This search determines which of 10 sheets that contain oxygen reaches a net spin moment per atom of 0.16 μB within 0.03 μB. The net spin moment per atom is obtained with PBE+D3(BJ) in VASP 6.6.1, for one candidate per run. The candidates and their mean nearest-neighbour distance, as obtained in earlier calculations:

<table>
<tr><th>candidate</th><th>form</th><th>mean nearest-neighbour distance (Å)</th></tr>
<tr><td>VBrClO</td><td>single layer</td><td>2.13</td></tr>
<tr><td>FeCoO4</td><td>2 layers</td><td>1.88</td></tr>
<tr><td>NdIO</td><td>single layer</td><td>2.69</td></tr>
<tr><td>Mn2CrO6</td><td>2 layers</td><td>1.91</td></tr>
<tr><td>Mn3CrO8</td><td>single layer</td><td>1.92</td></tr>
<tr><td>CrNiO4</td><td>single layer</td><td>1.90</td></tr>
<tr><td>V2CO2</td><td>single layer</td><td>1.82</td></tr>
<tr><td>VBrO</td><td>single layer</td><td>2.14</td></tr>
<tr><td>CrCo3O8</td><td>2 layers</td><td>1.88</td></tr>
<tr><td>VMn3O8</td><td>2 layers</td><td>1.92</td></tr>
</table>

In earlier results for sheets that contain oxygen, crystals with a larger mean nearest-neighbour distance mostly also had a larger net spin moment per atom, and this is used to direct the search.

Starting with Mn2CrO6, the calculation yields a net spin moment per atom of 0.89 μB. To lower the result, V2CO2 is chosen, whose mean nearest-neighbour distance is smaller (1.82 Å). Its value is 0.15 μB. The value lies within the tolerance around the target of 0.16 μB, so this crystal is the one sought.